To find the share of Sr replaced by Ca that brings the volume per atom of Sr2TiPbO6 (I4/m) to 13.14 Å³ (within 0.03 Å³), I ran a series of PBEsol calculations in the unnamed code. The only settings I can do runs at are 0, 25, 50, 75 and 100 %.

My first run was at 50 %, which gives 12.76 Å³. The value is below the target, and with a single point I can't tell the direction, so I tried 75 % next, which gives 12.60 Å³. That moves the value the wrong way, so I went to 25 % instead. The result is 12.95 Å³. Right direction, not far enough. Going on to 0 % gives 13.12 Å³. This is close enough to 13.14 Å³, so no further runs were needed.